Calculations with PBEsol (VASP 6.6.1) are used to find the share of Ta replaced by Ti that brings the heat capacity at 300 K of TaC (rock salt) to 17.76 J/(K·mol of atoms), within 0.08 J/(K·mol of atoms). Calculations are available only at the following settings: 0, 25, 50, 75 and 100 %.

The first setting, 100 %, yields 17.09 J/(K·mol of atoms). With the first result, obtained at the end of the range, lying below the target, the remaining candidates all lie on one side. 50 % follows and yields 18.04 J/(K·mol of atoms). From a straight line through the last two runs, the target lies at about 65 %. The run at 75 %, the closest available setting, gives 17.72 J/(K·mol of atoms). This agrees with the target within the tolerance. The search ends after three runs.